# Searching crystals that contain nitrogen for a chosen density

Using PBEsol in the unnamed code, we calculate the density of 12 crystals that contain nitrogen one at a time until one reaches 11.165 g/cm³, within 0.300 g/cm³. We start from the mean atomic mass of the candidates, which is known and listed here.

```
candidate   structure  mean atomic mass (u)
Nb2Ag2N3F3         C2                 50.06
TaNbN          P4/nmm                 95.95
Ti4C3N           R-3m                 30.19
Nb2W2CN3         P3m1                 75.94
ZrRuN          P4/nmm                 68.77
ZrHf3N4          Pmmm                 85.34
GaAlN2           P3m1                 31.18
Hf2TiCN2         P3m1                 74.15
Ge3P2N2        P2_1/m                 43.98
ScAl3N4          Amm2                 22.74
HfTiCN         P4/mmm                 63.09
Ti2CN             R3m                 30.44
```

Earlier results for crystals that contain nitrogen show that those with a higher mean atomic mass mostly have a higher density. This trend guides the choice among the candidates. We begin with Nb2W2CN3, for which the calculation gives 12.147 g/cm³. As the value is too high, the next candidate should have a lower mean atomic mass. For ZrRuN, with 68.77 u, the calculation gives 8.368 g/cm³. From a linear estimate based on the last two results, the target should lie at a mean atomic mass near 74.08 u. The nearest remaining candidate, Hf2TiCN2 at 74.15 u, gives 11.181 g/cm³. Since this result falls within the tolerance, this is the crystal that was sought, found after three runs.